To find the pressure at which Cu3AsSe3S (R3m) attains a lattice parameter a of 7.683 Å, within 0.010 Å, we performed a series of PET-MAD-S 1.6 calculations with UPET. Since runs are possible only at 0, 1, 2 and 4 GPa, the answer is restricted to these values.

At 0 GPa, the initial run gives 7.776 Å.

It is known that pressure usually shortens the lattice parameters. As the current result was too high, this pointed to 2 GPa as the next setting, and the run there gave 7.710 Å.

The last step moved the value in the right direction but not far enough, so we continued to 4 GPa, which gives 7.652 Å.

The search closed without success. Of the two adjacent settings 2 GPa and 4 GPa, whose results enclose the target of 7.683 Å, 2 GPa comes nearer with 7.710 Å, but still lies outside the tolerance, as does the other. Interpolating linearly between them gives about 2.9 GPa for the target.